Among 10 crystals with the wurtzite structure, which one has a band gap of 2.218 eV, within 0.080 eV? PW91 calculations in FLEUR are run for one candidate at a time. Relaxation of the structures was done earlier, with PBEsol.

The table lists the mean atomic mass of all candidates, known beforehand.

```
candidate  mean atomic mass (u)
CuI                          95
CdTe                        120
SiC                          20
ZnSe                         72
BN                           12
ZnTe                         96
ZnO                          41
InP                          73
SiGe                         50
MgSe                         52
```

For crystals with the wurtzite structure, earlier results indicate that the band gap is mostly smaller where the mean atomic mass is higher. The search uses this to decide which candidate to try. First candidate: ZnO, with 0.839 eV. Too low. Next is a crystal with a lower mean atomic mass, BN at 12 u. Result: 5.227 eV. By a straight line through the two latest results, the target lies near a mean atomic mass of 32 u. SiC is closest among the rest, at 20 u, and gives 2.314 eV. Status: no match. Expected mean atomic mass range: 20 u to 41 u, from the results so far and the search rule. Untried candidates in this range: none. Closest result: SiC, with 2.314 eV.